## Which strain along [001] under uniaxial stress gives YSc2Ga2N5 (Imm2) the uniaxial stress we want?

For YSc2Ga2N5 (Imm2), which strain along [001] under uniaxial stress gives a uniaxial stress of 3.631 GPa, within 0.400 GPa? I find out by running r2SCAN+D3(BJ) calculations in the unnamed code. Keep in mind that the calculations cover just -1.6, -0.8, +0.8 and +1.6 %. Values in between were not computed.

I begin with -1.6 %, which yields -5.854 GPa.

With the value too low, I look at what we know: more stretching needs more tensile stress. This points me to +0.8 %, and that run gives 2.538 GPa.

The direction is right but the step was not large enough. I continue to +1.6 % and obtain 4.523 GPa.

Neither +0.8 % nor +1.6 % gives a result within the tolerance, although they are neighbours and 3.631 GPa lies between their results. There is no setting in between to try. The closest is +1.6 %, at 4.523 GPa, and a straight line between the two results suggests about +1.24 %.